The task is to find the strain along [001] under uniaxial stress at which the volume per atom of KLaSn2O6 (P4/mmm) reaches 13.285 Å³, within 0.020 Å³. We answer it with PBEsol calculations in VASP 6.6.1. Here the available settings are -3, -1.5, 0, +1.5 and +3 %, and results exist for no others.

A first calculation at 0 % yields 13.396 Å³.

The result up to now is too high. It is known that stretching a crystal usually gives it more volume, so the setting should be changed in that sense, and we therefore try -1.5 %, obtaining 13.295 Å³. The search is finished after two runs, since 13.295 Å³ at -1.5 % meets the target of 13.285 Å³.